# Solution: choosing the biaxial strain in the (001) plane that gives BaSrCuP2 (Cmc2_1) its wanted mean nearest-neighbour distance

Question: which biaxial strain in the (001) plane gives BaSrCuP2 (Cmc2_1) a mean nearest-neighbour distance of 2.644 Å, within 0.001 Å? It is answered by runs with r2SCAN in VASP 6.6.1. Results can be obtained for -1, 0, +1 and +2 %, and for no other settings.

Run one is made at 0 % and gives 2.638 Å.

Next step: +2 %, chosen because the value is too low and stretching a crystal usually moves its atoms apart. This run gives 2.650 Å.

From the last two runs, a linear estimate gives about +1.0 %. Of the settings available, +1 % is nearest: 2.644 Å.

This is within the tolerance, so the search ends here.